**Finding the pressure that gives Os (hcp) its target change in volume per atom**

The question for Os (hcp) is at which pressure its change in volume per atom reaches -0.49 %, within 0.06 %. We are answering it with PBEsol calculations in VASP 6.6.1. For now, the set of settings we can run is limited to 1.5, 3, 4.5 and 6 GPa.

First up is the run at 3 GPa, which gives -0.66 %. This falls short of the target, and a single run gives no direction, so we added a run at 4.5 GPa. The result is -0.99 %. The value moved away from the target, so the next run is on the other side, at 1.5 GPa, giving -0.34 %. Between the neighbouring settings 1.5 GPa and 3 GPa lies the target of -0.49 %, and neither result lands within the tolerance. The nearest is 1.5 GPa at -0.34 %. For reference, a straight line through both results hits -0.49 % at about 2.2 GPa.

The runs above are summed up in the table that follows, in the order we ran them.

\begin{tabular}{lr}
\hline
pressure (GPa) & change in volume (\%) \\
\hline
3 & -0.66 \\
4.5 & -0.99 \\
1.5 & -0.34 \\
\hline
\end{tabular}